**Choice of strain along [111] under uniaxial stress for a target volume per atom of Si4Ge3C (P-43m)**

The volume per atom of Si4Ge3C (P-43m) should reach 18.53 Å³, within 0.01 Å³. The strain along [111] under uniaxial stress needed for this is found by SevenNet-0 calculations in SevenNet. Only the settings 0, +1, +2 and +3 % are accessible to the calculations.

At 0 %, the first run yields 18.42 Å³.

The value so far is too low. Since stretching a crystal usually gives it more volume, the next setting is +2 %, which gives 18.53 Å³. The run at +2 % gives 18.53 Å³ and meets the target of 18.53 Å³, after two runs.